PBEsol calculations in VASP locate the pressure that gives AuPd5Sn2 (Amm2) a mean nearest-neighbour distance of 2.764 Å, within 0.002 Å. We can run calculations only at 0, 4, 8 and 12 GPa.

The first run, at 0 GPa, gives 2.783 Å. The current result is too high, and pressure usually brings the atoms closer together. The search therefore tries 4 GPa next and obtains 2.765 Å. This is close enough to 2.764 Å to meet the tolerance, so no further runs follow.